## The biaxial strain in the (010) plane at which LaAuO2 (Pnnm) reaches a target volume per atom

For LaAuO2 (Pnnm), we search for the biaxial strain in the (010) plane that brings the volume per atom to 17.355 Å³. A result within 0.020 Å³ counts as a match. The method is HSE06, and the program is VASP 6.6.1. The runs are limited to 0, +0.5, +1 and +1.5 %.

The first result, at 0 %, is 17.122 Å³.

The result was too low, so the setting had to change. From physics, stretching a crystal usually gives it more volume. This points to +0.5 %, which gave 17.233 Å³.

We draw a straight line through the last two results. It meets the target at about +1.05 %. So we run at +1 %, the closest available setting, and get 17.341 Å³.

That is close enough to the target of 17.355 Å³. The search stops here.